A search among crystals that contain zinc for a prescribed band gap

Among 13 crystals that contain zinc, we seek one with a band gap of 2.0 eV to within 0.1 eV, calculating the band gap with LAK in VASP for one candidate at a time. Prior to these calculations, all structures were relaxed using r2SCAN. The mean atomic mass, already known for every candidate, is listed below.

| candidate | mean atomic mass (u) |
|---|---|
| Zn2SiSnO6 (P2_1/c) | 37.4 |
| ZnCuSe2 (R3m) | 71.7 |
| ZnHgSe2 (Cm) | 106.0 |
| Zn5CuO6 (P3m1) | 40.5 |
| Zn5Te4S (R3m) | 86.9 |
| MgZn4O5 (I-4m2) | 36.6 |
| MgZn3 (P6_3/mmc) | 55.1 |
| ZnCdO2 (P3m1) | 52.4 |
| CaZn5O6 (P3m1) | 38.6 |
| MgZn2O3 (P3m1) | 33.8 |
| LuTaZnPt (P4mm) | 154.1 |
| ZnSn2Pb3Se6 (P4mm) | 116.5 |
| Zn2SnO4 (Pbam) | 44.8 |

Earlier results for crystals that contain zinc indicate that those with a higher mean atomic mass mostly have a smaller band gap, and this trend guides the choice of candidates.

We begin with ZnCdO2, for which the band gap is 0.4 eV.

As this falls short of the target, a crystal with a lower mean atomic mass is chosen next: MgZn2O3, with 33.8 u, which gives 1.9 eV.

The target is reproduced within the tolerance, and this crystal is accordingly selected.